Goal: a basal-plane product of resistivity and mean free path of 12.56 ×10⁻¹⁶ Ω m² (within 0.06 ×10⁻¹⁶ Ω m²) for Ti (hcp), to be reached by adjusting the biaxial strain in the (0001) plane. All runs used PBEsol in VASP 6.6.1. The runs were limited to -2.4, -1.6, -0.8 and 0 %. No other settings were possible.

First run at −2.4 %: 13.48 ×10⁻¹⁶ Ω m². The first run had used a setting at one end of the range, and its result was too high. Only settings on one side were left, so −1.6 % came next. It gave 13.08 ×10⁻¹⁶ Ω m². The last two results, joined by a straight line, put the target near −0.56 %. The next run was at −0.8 %, the closest available, and gave 12.60 ×10⁻¹⁶ Ω m². The search ended here, since the result was inside the tolerance. Total: three runs.